You wanted to know at which thickness of a film with (110) faces Ti2N2O (Cmc2_1) has a minimum direct gap of 2.272 eV, to within 0.010 eV. I ran PBEsol in GPAW 26.7.0 at several settings to find out. Runs are possible at 5.1, 10.3, 15.4 and 20.5 Å and at no setting in between.

Starting at 5.1 Å, the calculation gave 2.336 eV. After the first result came back too high at an end of the range, the search could only go one way. 10.3 Å was next in line and returned 2.267 eV. This lands close enough to the target of 2.272 eV, and the search ended after two runs.